Calculations with PBEsol in SIESTA are used to find the pressure at which Pb (fcc) has a mean nearest-neighbour distance of 3.47 Å, within 0.01 Å. Only the settings 0, 1, 2 and 3 GPa are supported for runs.

Starting at 0 GPa, the run returns 3.52 Å.

The result is too high, and because pressure usually brings the atoms closer together, the search moves to 2 GPa. This run gives 3.47 Å. This is within the tolerance of the target, and the search ends after two runs.